For HfS2 (CdI2 type), we look for the biaxial strain in the (0001) plane that brings the volume per atom to 20.9 Å³, within 0.1 Å³. The runs are done with PBE+D3(BJ) in GPAW 26.7.0. Runs can only be done at -2, -1, 0, +1 and +2 %. Nothing in between is available.

A first run at 0 % gives a value of 21.6 Å³. We know that stretching a crystal usually gives it more volume. With the value so far too high, the next setting to try is −1 %. It gives 21.2 Å³. The linear estimate from the last two runs puts the target near −1.7 %. We run at −2 %, the closest setting, and obtain 20.9 Å³. This lies within the tolerance, and the search ends.